**ZrTiN2 (P4/mmm): adjusting pressure to reach a given Fermi velocity**

The task in this entry is to find the pressure at which the Fermi velocity of ZrTiN2 (P4/mmm) comes to 7.792 ×10⁵ m/s, with a tolerance of 0.010 ×10⁵ m/s. I use PBEsol in Quantum ESPRESSO. Only the settings 0, 2, 4 and 8 GPa are open to calculation.

The run at 0 GPa comes first and gives 7.559 ×10⁵ m/s. I began at an extreme setting, and the value came out too low. That leaves the settings on a single side, and of these I take 2 GPa next. The result is 7.619 ×10⁵ m/s. The linear estimate through the last two points is 7.8 GPa. Taking the nearest available setting, 8 GPa, I obtain 7.789 ×10⁵ m/s. This is within the tolerance, so I stop here.